## Pressure as a control on the lattice parameter a of Zr2NO (R-3m)

This search looks for the pressure that brings the lattice parameter a of Zr2NO (R-3m) to 3.1764 Å within 0.0020 Å. All runs use PBEsol in VASP 6.6.1. Only the settings 0, 2.5, 5, 7.5 and 10 GPa were available for the runs.

At 0 GPa, the first run yields 3.2165 Å. The value so far is too high. Since pressure usually shortens the lattice parameters, the next setting is 5 GPa, which gives 3.1952 Å.

The last two runs, joined by a straight line, point to about 9.4 GPa. The run is made at 10 GPa, the nearest available setting, with a result of 3.1761 Å. With this value inside the tolerance, the search stops after three runs.

Below, the runs are collected in the order in which they were performed.

```
pressure (GPa)   a (Å)
0               3.2165
5               3.1952
10              3.1761
```